At which pressure does the band gap of AlGa2N3 (P3m1) come to 2.47 eV, within 0.02 eV? Calculations with PBEsol in Quantum ESPRESSO 7.5 answer the question. The data set contains runs at 0, 4, 8, 12 and 16 GPa only.

At 0 GPa, the first calculation yields 2.34 eV. A value that is too low at the outermost setting leaves only one direction open. The search therefore tries 8 GPa next and obtains 2.58 eV.

From a linear estimate through the last two points, the target lies near 4.3 GPa. We take 4 GPa, the nearest setting, and get 2.47 eV. The result is close enough to the target, and no further run is needed.